Problem: which of 12 films with (11-20) faces has an ionisation energy of 8.09 eV, to within 0.10 eV? We calculate the ionisation energy with HSE06@PBE in GPAW 26.7.0, one candidate at a time. Keep in mind that the geometries come from a PBEsol relaxation carried out beforehand. From earlier calculations we have the following values of band gap for the candidates.

| candidate | crystal structure | film | band gap (eV) |
|---|---|---|---|
| Cd4BiPCl2(11-20) | – | 9 Å, Bi at the surface | 1.35 |
| Al2BAs3(11-20) | P3m1 | 9.5 Å | 1.14 |
| Al2O3(11-20) | R-3c | 7.2 Å | 5.00 |
| LiNbO3(11-20) | R3c | 10.3 Å | 5.05 |
| GaP(11-20) | wurtzite | 5.7 Å | 1.75 |
| AlGaInN3(11-20) | P3m1 | 6.5 Å | 2.17 |
| ZnHgS2(11-20) | R3m | 4.0 Å | 2.88 |
| GeSe(11-20) | R3m | 21.5 Å | 0.66 |
| Zn3CdO4(11-20) | P3m1 | 4.9 Å | 2.88 |
| K4TeSe(11-20) | R-3m | 5.6 Å | 2.53 |
| SnC(11-20) | wurtzite | 3.5 Å, H-capped | 4.60 |
| AlSb(11-20) | wurtzite | 6.5 Å | 1.03 |

In earlier work on films with (11-20) faces, crystals with a larger band gap mostly had a higher ionisation energy. We rely on this trend, within films with (11-20) faces, to pick the next candidate. Starting with GeSe(11-20), we find an ionisation energy of 4.76 eV. The result is below target, so SnC(11-20), with a larger band gap of 4.60 eV, is next. It gives 6.00 eV. With the value too low, the next choice is LiNbO3(11-20), which has a larger band gap of 5.05 eV and gives 8.13 eV. The search ends here, since this is the crystal we wanted.